# Identifying a crystal with a specified volume per atom among crystals that contain rhodium

Among 9 crystals that contain rhodium, a crystal is sought whose volume per atom lies within 0.10 Å³ of 12.64 Å³. The volume per atom is obtained candidate by candidate from MACE-MPA-0 calculations in MACE.

The known values of mean atomic mass for the candidates are collected in the table below.

```
candidate,structure,mean atomic mass (u)
Rh2Bi,antifluorite,138
Co2RhW,P4/mmm,101
Pt5Rh2Ru7,P3m1,135
MnCoRhGe,F-43m,72
RhRu,CsCl type,102
Fe2CoRh,Cmmm,68
AlNiRh,P3m1,63
Pd3Rh,Cu3Au type,106
Al3NiRhIr,P4mm,72
```

Within crystals that contain rhodium, earlier results suggest that the volume per atom is mostly larger where the mean atomic mass is higher. The candidates are chosen with this in mind. The search started from MnCoRhGe, for which the calculated volume per atom is 13.10 Å³. As the value is too high, the search moved to a lower mean atomic mass, taking Fe2CoRh (68 u). The outcome was 12.70 Å³. This identifies the crystal sought, and no further candidates need to be examined.